Calculations with SevenNet-0, carried out in SevenNet 0.13.0 for one candidate after another, are used to find which of 16 crystals with the Heusler structure has a minimum optical phonon frequency of 79.1 cm⁻¹ within 5.0 cm⁻¹. The table that follows lists the volume per atom of each candidate, taken from earlier calculations.

```json
[
  {"candidate": "TiNi2Pt", "volume per atom (Å³)": 13.109},
  {"candidate": "TiTaW2", "volume per atom (Å³)": 16.476},
  {"candidate": "MnFe2Ge", "volume per atom (Å³)": 11.594},
  {"candidate": "FePt2Ir", "volume per atom (Å³)": 14.634},
  {"candidate": "NaTl2Bi", "volume per atom (Å³)": 31.564},
  {"candidate": "RbTl2Bi", "volume per atom (Å³)": 35.424},
  {"candidate": "LiSc2Ru", "volume per atom (Å³)": 17.541},
  {"candidate": "TiTaRu2", "volume per atom (Å³)": 15.371},
  {"candidate": "TaW2Mo", "volume per atom (Å³)": 16.558},
  {"candidate": "KTl2Bi", "volume per atom (Å³)": 34.067},
  {"candidate": "ScCd2Ru", "volume per atom (Å³)": 19.003},
  {"candidate": "Co2CuSn", "volume per atom (Å³)": 13.142},
  {"candidate": "BeAgPt2", "volume per atom (Å³)": 14.806},
  {"candidate": "MnCo2Ge", "volume per atom (Å³)": 11.784},
  {"candidate": "Ti2MnOs", "volume per atom (Å³)": 14.138},
  {"candidate": "ZnFeCo2", "volume per atom (Å³)": 11.734}
]
```

Among crystals with the Heusler structure, a larger volume per atom has mostly gone together with a lower minimum optical phonon frequency in earlier results, and the search makes use of this. Calculated first, TiTaRu2 has a minimum optical phonon frequency of 69.0 cm⁻¹. Below the target as it is, this result calls for a crystal with a smaller volume per atom. The choice falls on Co2CuSn, with 13.142 Å³, which gives 134.0 cm⁻¹. A straight line through the last two results puts the target at a volume per atom of about 15.025 Å³. Of the crystals left, BeAgPt2 comes nearest, at 14.806 Å³, and gives 76.7 cm⁻¹. With this result inside the tolerance, the search among the crystals stops here.